We look for the strain along [0001] under uniaxial stress at which ZrTiPb2O6 (R3m) has a minimum direct gap of 2.69 eV, within 0.01 eV, and run PBE calculations in Quantum ESPRESSO 7.5 to find it. Before these calculations, we relax all crystal structures with PBEsol. The data set contains runs at -3, -2, -1 and 0 % only.

At 0 %, the first calculation yields 2.79 eV. A value that is too high at the outermost setting leaves only one direction open. The search therefore tries -1 % next and obtains 2.74 eV. A linear estimate from the last two runs puts the target near -2.0 %. We run at -2 %, the closest setting available, and obtain 2.69 eV. That matches the target of 2.69 eV within the tolerance, and the search ends after three runs.